**Reaching a chosen density in Si8Ge7C (F-43m) by adjusting biaxial strain in the (001) plane**

Calculations with PET-MAD-S 1.6 in UPET 0.3.1 are used to determine the biaxial strain in the (001) plane at which the density of Si8Ge7C (F-43m) comes to 3.84 g/cm³, within a tolerance of 0.01 g/cm³. In answering it, we can draw only on calculations at -1, 0, +1 and +2 %, the settings at which runs are possible.

The first run, at -1 %, gives 3.97 g/cm³. The result up to this point is too high. It is known that stretching a crystal usually lowers its density, so the setting has to be shifted accordingly, and with +1 % the calculation gives 3.88 g/cm³.

A linear estimate from the last two runs places the target at roughly +1.9 %, so the next run is at the nearest available setting, +2 %. It gives 3.84 g/cm³. This lies within the tolerance of the target, so the search ends here.